Adjusting pressure to reach a specified lattice parameter a in BeSe (zinc blende)

For BeSe (zinc blende), the pressure is varied until the lattice parameter a comes to 5.07 Å, within 0.01 Å. The calculations use GFN1-xTB in tblite 0.8.0. The available settings are 0, 4, 8 and 12 GPa, and runs at any other setting are not possible.

Starting at 0 GPa gives 5.14 Å.

The current value is too high. Since pressure usually shortens the lattice parameters, the next run uses 4 GPa, which gives 5.07 Å.

This is within the tolerance, and the search ends after two runs.